Which of 14 crystals of space group P2 has a density of 5.60 g/cm³, within 0.20 g/cm³? We calculate the density with PET-OMAD-S in UPET, one candidate at a time. The mean atomic mass of each candidate, known beforehand, appears below.

| candidate | mean atomic mass (u) |
|---|---|
| In7Cu2Ag2Au | 112.0 |
| TiTaMoSi6 | 54.8 |
| ZrTiTaSi6 | 54.3 |
| Zr3WSi5Ge3 | 68.0 |
| Ge7SnSb4 | 92.8 |
| GeSn7Sb4 | 115.9 |
| ZnHgS2 | 82.5 |
| Hf3WSi5Ge3 | 89.8 |
| Zr2HfTiO8 | 44.7 |
| Ti3WSi5Ge3 | 57.1 |
| Na6WSiO8 | 29.9 |
| ZrTaVSi6 | 54.6 |
| TaNbAl2O8 | 38.0 |
| ZnPb5SeS5 | 111.7 |

The choice follows a trend seen in earlier results for crystals of space group P2. Those with a higher mean atomic mass mostly have a higher density. The candidate TiTaMoSi6 goes first and gives 6.61 g/cm³. Since the value is too high, we choose Na6WSiO8, whose mean atomic mass is lower at 29.9 u. Its result is 4.20 g/cm³. From a straight line through the last two points, the target falls at a mean atomic mass of about 44.4 u. We take Zr2HfTiO8 (44.7 u), the nearest one left, and get 5.56 g/cm³. This crystal meets the target of 5.60 g/cm³. The search ends after three runs.